Which biaxial strain in the (100) plane gives Mg3CdF8 (Cmmm) a minimum direct gap of 7.430 eV, within 0.007 eV? Runs with HSE06@PBE in GPAW settle it. The calculations use structures relaxed previously with PBEsol. Only -1.5, 0, +1.5 and +3 % are available as settings for the runs.

Starting point: 0 %, giving 7.467 eV.

The value exceeds the target. To find the direction, a second run is made at -1.5 %. It gives 7.506 eV.

The linear estimate from the last two runs is about +1.4 %, so the next run is at +1.5 %, the closest available setting: 7.435 eV.

The result is close enough to 7.430 eV, and the search ends here.